**Search among crystals that contain nitrogen for a target bulk modulus**

We look for a crystal among 12 crystals that contain nitrogen with a bulk modulus of 120.37 GPa, to within 7.00 GPa. Each run covers one candidate, with PET-OMAD-S in UPET.

The formation energy of each candidate is known from earlier calculations:

```
candidate,structure,formation energy (eV/atom)
MgZn3W4N8,C2/m,-0.5976
AlB2PN2,P3m1,-0.6700
Ti2VMoN2,Imm2,-1.1109
HfTiN2,Pmmn,-1.9313
Ga2In2AsN3,Fmm2,-0.1000
In5P3N2,Imm2,-0.0283
AlGaIn3N5,Cm,-0.3843
YSc3GaInN6,Cm,-1.2995
Ga2In5As6N,R3m,-0.0991
HfTiVN3,P3m1,-1.6630
Ga3AsPN,P3m1,-0.1881
GaIn3AsN3,Cm,0.0506
```

The choice is guided by earlier results for crystals that contain nitrogen: there, a higher formation energy mostly means a lower bulk modulus.

1. We start with Ti2VMoN2. Its bulk modulus comes out as 198.12 GPa.
2. The result is above the target, so the next candidate has a higher formation energy. AlGaIn3N5, at -0.3843 eV/atom, gives 150.38 GPa.
3. Since the value is too high, we pick Ga2In2AsN3, whose formation energy is higher at -0.1000 eV/atom. The result is 117.10 GPa.

With the target, 120.37 GPa, met, this is the crystal sought. The search ends after three runs.